## VW3Se2S6 (P3m1): finding the pressure that gives a chosen lattice parameter a

Which pressure gives VW3Se2S6 (P3m1) a lattice parameter a of 3.1706 Å, within 0.0020 Å? To find out, we ran r2SCAN+D3(BJ)-ATM calculations in the unnamed code at several settings. The available settings for this search are 0, 1, 2 and 4 GPa, so the answer has to be taken from these alone.

At 0 GPa, the starting point, the result is 3.2040 Å. With the value too high, the choice of the next setting follows from the fact that pressure usually shortens the lattice parameters. Accordingly, 2 GPa is tried next, and it yields 3.1863 Å.

Drawing a straight line through the two most recent points gives roughly 3.8 GPa for the target. The closest setting we can use is 4 GPa, and it yields 3.1700 Å. Since this matches the target of 3.1706 Å within the tolerance, no further runs are needed.